Finding the pressure that gives SiC (wurtzite) a target density

For SiC (wurtzite), the pressure is changed until the density comes to 3.30 g/cm³, within 0.01 g/cm³. Method: PBEsol. Program: VASP. Runs are available only at 0, 1.5, 3 and 6 GPa.

Run 1 at 1.5 GPa gives 3.24 g/cm³. The value so far is too low. Since pressure raises the density, the next setting is 3 GPa. It gives 3.26 g/cm³. The last two runs, joined by a straight line, point to about 6.0 GPa. The closest available setting is 6 GPa, which gives 3.30 g/cm³. That is close enough to 3.30 g/cm³. Search done after three runs.